The question here is which pressure brings the lattice parameter c of TaWTe3S (P3m1) to 13.138 Å, within 0.030 Å. I ran rev-vdW-DF2 in VASP to find it. The available runs cover 0, 2, 4 and 6 GPa and nothing in between.

The run at 2 GPa comes out at 13.371 Å. At this point the value was too high, and it is known that pressure usually shortens the lattice parameters. Following that, I tried 4 GPa, which gave 13.227 Å. The linear estimate from the last two points is 5.2 GPa. I take 6 GPa as the nearest available setting. It gives 13.125 Å. That meets the target: at 6 GPa the value is 13.125 Å, reached after three runs.